The target is a transverse strain of 0.8 % ± 0.1 % for Si7C (P-4m2). The strain along [110] under uniaxial stress is varied, and each setting is evaluated with r2SCAN in VASP. Calculations are available only at -3, -1.5, +1.5 and +3 %.

An initial calculation at +1.5 % resulted in -0.4 %. As the result is too low and a crystal that is stretched in one direction usually shrinks across it, the search was moved accordingly. With -3 %, 0.8 % was obtained. This lies within the tolerance, and the search was completed.